**Finding the biaxial strain in the (100) plane that gives Cd2Hg2Te3S (Pm) the wanted mean nearest-neighbour distance**

This search concerns Cd2Hg2Te3S (Pm). We want the biaxial strain in the (100) plane at which its mean nearest-neighbour distance is 2.6786 Å, within 0.0020 Å. All runs use Stillinger-Weber in LAMMPS 22 Jul 2025. The available settings are -2.4, -1.2, 0, +1.2 and +2.4 %. No other values can be used.

At 0 %, the first run gives 2.6693 Å.

The current value is too low. Because stretching a crystal usually moves its atoms apart, the next setting is +1.2 %. This run gives 2.6791 Å. That meets the target of 2.6786 Å. No more runs are needed.